Screening crystals of four elements for a chosen mean nearest-neighbour distance

We have 9 crystals of four elements, and we want the one whose mean nearest-neighbour distance comes to 2.4061 Å, give or take 0.0060 Å. Each candidate gets its own GFN1-xTB calculation in tblite. To guide the choice we have the mean atomic mass for all candidates, as listed here.

```
candidate   structure  mean atomic mass (u)
Al2GaInP4       P-42m                 45.30
ZrHfTi2S8        Cmm2                 51.83
AlGaIn3P5          Cm                 59.60
Ga4SbAsP2        Pmm2                 67.19
AlGa4As4P        Imm2                 63.65
Al6Ga2As7P         Cm                 53.55
TaSi3Ge3C        Pmm2                 61.89
In5SbAs2P2        R3m                 90.77
W2Mo2TeSe7         Pm                103.33
```

Among crystals of four elements, earlier results show that a higher mean atomic mass mostly comes with a larger mean nearest-neighbour distance. This guides which candidate we try next.

We begin with AlGa4As4P. The calculation gives 2.4467 Å.

Too high. Al6Ga2As7P, whose mean atomic mass is 53.55 u, is lower in mean atomic mass and gives 2.4121 Å.

That settles it: this is the crystal we were looking for, found after two runs.